## Crystals that contain thorium: identification of a crystal with a specified minimum optical phonon frequency

Target: a minimum optical phonon frequency of 47.3 cm⁻¹ within 2.0 cm⁻¹, among 10 crystals that contain thorium. Each candidate was calculated individually with r2SCAN using the unnamed plane-wave code. The candidates and their bulk moduli, as obtained in earlier calculations, are as follows.

| candidate | bulk modulus (GPa) |
|---|---|
| ThPt3 (Cu3Au type) | 188.33 |
| ThNi2 (cubic Laves) | 139.77 |
| ThSb2 (P4/nmm) | 77.38 |
| ThPb3 (Cu3Au type) | 63.91 |
| ThSbS (P4/nmm) | 88.90 |
| ThSbTe (P4/nmm) | 72.86 |
| ThMoB4 (Cmmm) | 224.92 |
| ThSbSe (P4/nmm) | 83.73 |
| ThK2F6 (P-62m) | 49.83 |
| ThRb2F6 (P-62m) | 47.42 |

Among crystals that contain thorium, a higher bulk modulus has mostly gone with a higher minimum optical phonon frequency in earlier results, and the selection was made accordingly. First, ThPt3 was calculated. The result is 91.2 cm⁻¹. The result is too high. The next candidate, ThSb2, has a lower bulk modulus (77.38 GPa) and gives 48.2 cm⁻¹. With this result within the tolerance, the search is complete. It required two runs.